Matching a target substitution energy across bromine-doped crystals

Which of 9 bromine-doped crystals reaches a substitution energy of 0.529 eV, within 0.050 eV? We answer this with MACE-MPA-0+D3(BJ) in MACE, calculating one candidate at a time.

The following table lists the distance to the site's neighbours for each candidate, taken from earlier calculations.

```
candidate,crystal structure,defect,mean distance to neighbours (Å)
GaInSeS,P3m1,"Br-doped, cell of 32 atoms",2.79
WSe2,P6_3/mmc,"Br-doped, cell of 24 atoms",2.58
WMoSe4,P-3m1,"Br-doped, cell of 36 atoms",2.60
HfS2,CdI2 type,"Br-doped, −3% biaxial strain in the (0001) plane, cell of 27 atoms",2.75
GaIn3TeSe3,P3m1,"Br-doped, cell of 32 atoms",2.80
Cd3SeS2,Imm2,"Br-doped, cell of 30 atoms",2.86
Al2SeS,R3m,"Br-doped, cell of 32 atoms",2.61
GaIn3Se2S2,P3m1,"Br-doped, cell of 32 atoms",2.66
HfSn2SeS5,P3m1,"Br-doped, cell of 36 atoms",2.86
```

Among bromine-doped crystals, a larger distance to the site's neighbours mostly goes with a lower substitution energy, according to earlier results. The search uses this to pick candidates.

1. Br-doped HfS2 comes first and gives a substitution energy of -0.159 eV.
2. Since the value is too low, we move to a smaller distance to the site's neighbours and calculate Br-doped Al2SeS (2.61 Å), which yields 0.526 eV.

This is the crystal the search looks for, so the search stops.